Locating the biaxial strain in the (100) plane at which InCuTe2 (C2/m) reaches a set in-plane stress

At which biaxial strain in the (100) plane does the in-plane stress of InCuTe2 (C2/m) reach −0.31 GPa, within 0.07 GPa? We answer this with PBE calculations in GPAW. Runs are possible only at -1, -0.5, +0.5 and +1 %, so the answer is limited to these settings.

At −1 %, the first result is −0.64 GPa. So far the result is too low. It is known that more stretching needs more tensile stress. This points to −0.5 % as the next setting, which yields −0.35 GPa. This is within the tolerance, so the search stops here.